**Matching a required minimum direct gap within crystals of space group Cm**

Among 12 crystals of space group Cm, the aim is to find one whose minimum direct gap equals 3.1 eV to within 0.1 eV. Candidates are calculated one after another with PBEsol+D3(BJ) in SIESTA. The crystal structures used in these calculations had previously been relaxed with PBEsol. Each candidate's mean atomic mass is known in advance and appears in the following table.

| candidate | mean atomic mass (u) |
|---|---|
| AlIn4P5 | 64.1 |
| Ga4SbAs2P3 | 64.3 |
| Al2GaInO6 | 33.5 |
| ZnCd3Se4 | 89.8 |
| Mg2Zn3O5 | 32.5 |
| Al5InN6 | 27.8 |
| Mg2Al3InO8 | 26.6 |
| AlGaO3 | 28.9 |
| AlGa6InN8 | 42.0 |
| Cs6ZnSnS6 | 83.9 |
| InAlN2 | 42.5 |
| LiLu4CuAg2S8 | 77.7 |

For crystals of space group Cm, earlier results indicate that the mean atomic mass and the minimum direct gap mostly move in opposite directions: a higher mean atomic mass tends to accompany a smaller value of minimum direct gap. The choice of candidates follows this.

Starting with Cs6ZnSnS6, the minimum direct gap is found to be 2.0 eV. The result lies below the target. The search therefore moves to InAlN2, whose mean atomic mass is lower at 42.5 u, and obtains 1.2 eV. Against the rule of thumb, the result for InAlN2 lies further from the target. The mean atomic mass alone does not determine the outcome, so the search proceeds. To raise the value, the next candidate is Mg2Al3InO8, with a lower mean atomic mass of 26.6 u. Its result is 3.1 eV. With this result the search for a crystal matching 3.1 eV is complete.